You vary the pressure for ZrTaSiC (R3m) until its lattice parameter c comes to 19.8625 Å within 0.0200 Å. The calculations run in VASP with PBE. Only the settings 0, 4, 8 and 16 GPa are available for runs.

The search begins at 0 GPa, which gives 20.1312 Å.

So far the result is too high. We know that pressure usually shortens the lattice parameters. This tells us which side to search, and the next run uses 8 GPa, which gives 19.8677 Å. That meets the target within the tolerance. The search ends here, after two runs.